The task: find, among 11 crystals of two elements, a crystal whose maximum zone-centre phonon frequency without LO shift equals 307 cm⁻¹ to within 30 cm⁻¹. optB88-vdW calculations in CP2K handle one candidate at a time. The candidates and their known mean atomic masses:

| candidate | structure | mean atomic mass (u) |
|---|---|---|
| NiSi2 | fluorite | 38.29 |
| BN | P6_3/mmc | 12.41 |
| HfSi | Cmmm | 103.29 |
| ReO3 | ReO3 type | 58.55 |
| TaP | rock salt | 105.96 |
| TiB2 | P6/mmm | 23.16 |
| WO3 | P6/mmm | 57.96 |
| YN | rock salt | 51.46 |
| InSe | R3m | 96.90 |
| CdAg | CsCl type | 110.14 |
| CrSi2 | P6_222 | 36.06 |

We let earlier results guide the choice: for crystals of two elements, the maximum zone-centre phonon frequency without LO shift is mostly lower where the mean atomic mass is higher. The first candidate is CrSi2, and its maximum zone-centre phonon frequency without LO shift comes out as 452 cm⁻¹. That is too high, so we take a crystal with a higher mean atomic mass: YN, with 51.46 u. It gives 184 cm⁻¹. Fitting a straight line to the last two results places the target at a mean atomic mass of about 44.39 u. NiSi2, at 38.29 u, is the closest of those left, and its result is 303 cm⁻¹. That matches the target 307 cm⁻¹ within the tolerance, and the search stops at this crystal after three runs.